This example searches 11 crystals that contain aluminium for an effective hole mass of 0.92 mₑ, within 0.03 mₑ. Using GPAW with GLLB-SC, we calculate the candidates one by one. These calculations start from structures that had been relaxed with PBE, not with the method used for the values themselves.

For each candidate, the band gap is known from earlier calculations:

```json
[
  {"candidate": "AlGa6InP8", "structure": "Pm", "band gap (eV)": 2.3},
  {"candidate": "AlIn3N4", "structure": "Pm", "band gap (eV)": 1.0},
  {"candidate": "Ga3AlN4", "structure": "Pc", "band gap (eV)": 3.7},
  {"candidate": "ScAlGaN3", "structure": "P3m1", "band gap (eV)": 3.0},
  {"candidate": "AlAs", "structure": "zinc blende", "band gap (eV)": 2.6},
  {"candidate": "Al3As2P", "structure": "P3m1", "band gap (eV)": 2.5},
  {"candidate": "Al2GaP3", "structure": "Cc", "band gap (eV)": 2.8},
  {"candidate": "ScAl4BN6", "structure": "P3m1", "band gap (eV)": 4.5},
  {"candidate": "Ca3Al2N4", "structure": "C2/c", "band gap (eV)": 5.1},
  {"candidate": "Al2O3", "structure": "R-3c", "band gap (eV)": 9.2},
  {"candidate": "Al3InP4", "structure": "Cm", "band gap (eV)": 2.8}
]
```

Since earlier results for crystals that contain aluminium show that a larger band gap mostly goes with a larger effective hole mass, we can use the band gap to guide the choice.

First we calculate Al2O3 and obtain 1.12 mₑ. This is above the target. A smaller band gap should help. Ca3Al2N4 has a band gap of 5.1 eV, and its result is 0.92 mₑ. Since the result lies within the tolerance of the target, this is the crystal we were searching for.